MoP (WC type): search over biaxial strain in the (10-10) plane for a target strain normal to the plane

Target for MoP (WC type): a strain normal to the plane of -1.4 %, within 0.2 %. I change the biaxial strain in the (10-10) plane and calculate each setting with PBE in VASP. The settings open to me are -2, -1, +1 and +2 %, and nothing else.

At -2 % the result is 1.7 %. The current value is too high, and a crystal that is stretched in a plane usually gets thinner across it. That points me to +1 %, which came out at -0.8 %. Drawing a straight line through the last two points puts the target near +1.7 %. At +2 %, the nearest available, the result is -1.5 %. This is within tolerance, so the search ends after three runs.